For SiC (wurtzite), we look for the biaxial strain in the (0001) plane that gives a basal-plane lattice thermal conductivity at 300 K of 385.86 W/(m K), to within 9.00 W/(m K). Each run is a PBEsol calculation in GPAW 26.7.0. The choice is restricted to -0.8, 0, +0.8 and +1.6 %, since these are the only settings at which a run can be made.

The first run, at 0 %, gives 506.64 W/(m K). Too high, then. One point says nothing about direction, so we add a run at -0.8 % and obtain 572.64 W/(m K). The last two points, joined by a straight line, reach the target at about +1.46 %. At +1.6 %, the nearest setting, the result is 385.96 W/(m K). This is within the tolerance, and the search ends here after three runs.

For reference, every run from the steps above is collected in the following table, in the order in which it was made.

| strain (%) | basal-plane lattice thermal conductivity at 300 K (W/(m K)) |
|---|---|
| 0 | 506.64 |
| -0.8 | 572.64 |
| 1.6 | 385.96 |